Using SevenNet-l3i5 in SevenNet, I calculate the Young's modulus of one candidate at a time until one of 11 crystals of space group P4/mmm that contain nickel reaches 203 GPa, within 6 GPa.

The table shows the formation energy of the candidates, taken from earlier calculations.

```
candidate   formation energy (eV/atom)
Ni3PtSi8                        -0.395
AlNi2Cu                         -0.407
NiRuGe2                         -0.151
Co2NiCu3                         0.104
Ta2Al8NiCu                      -0.142
MnFeNi6                         -0.093
Mn2GaNiN                        -0.293
Co2NiPt                         -0.089
Al4NiCu                         -0.255
Al5Ni                           -0.251
FeNi6Pt                         -0.085
```

Among crystals of space group P4/mmm that contain nickel, a higher formation energy mostly goes with a higher Young's modulus, as earlier results show. This tells me which candidate to try.

I begin the search with Al4NiCu and obtain a Young's modulus of 109 GPa.

Too low, so the next candidate should have a higher formation energy. I pick FeNi6Pt, with -0.085 eV/atom, which gives 217 GPa.

The linear estimate from the last two results is a formation energy of about -0.107 eV/atom. Among the remaining crystals, MnFeNi6 with -0.093 eV/atom is nearest, and its result is 204 GPa.

This candidate is the one I wanted, found after three runs.